This section describes a search among 13 crystals of space group Cm for a mean nearest-neighbour distance of 2.76 Å, with a tolerance of 0.03 Å. Calculations are performed with PBE in GPAW 26.7.0, one candidate at a time.

The mean atomic mass of each candidate is already known and is listed in the following table.

```
candidate    mean atomic mass (u)
GaB5As6                        48
MgZn3Se4                       67
Mg3Cd3Se4S2                    66
Ge2SnTe3                      108
Nb3W3C5                        81
YSc4AlN6                       32
CuAu2TeS3I                    101
Al4GaBAs6                      53
Ga8Sb3As5                      81
Al8Sb3As5                      60
In8Sb3As5                     104
SnPbTeS                       121
AlGaIn3Sb5                    105
```

Earlier results for crystals of space group Cm show that those with a higher mean atomic mass mostly have a larger mean nearest-neighbour distance. This is used to guide the choice of candidates.

1. A first calculation is made for Ge2SnTe3, yielding 2.89 Å.
2. The last result exceeds the target. A candidate with a lower mean atomic mass is therefore calculated: In8Sb3As5 (104 u), which yields 2.71 Å.
3. This result is below the target, so a crystal with a higher mean atomic mass is taken next: AlGaIn3Sb5, whose mean atomic mass is 105 u. It gives 2.74 Å.

This crystal is therefore accepted as the one looked for, and the search is concluded.